**Biaxial strain in the (001) plane required for a target strain normal to the plane in AlH3O3 (P2_12_12_1)**

The aim is the biaxial strain in the (001) plane at which AlH3O3 (P2_12_12_1) has a strain normal to the plane of -0.252 %, within 0.050 %. Runs with MACE-MPA-0 in MACE are used to find it. Runs are available only at -2, -1, +1 and +2 %.

The run at -2 % comes first and gives 0.544 %. So far the value was too high. The next setting, +1 %, lies on the side indicated by the fact that a crystal that is stretched in a plane usually gets thinner across it. Its result was -0.235 %. The target of -0.252 % is met within the tolerance, and the search is complete.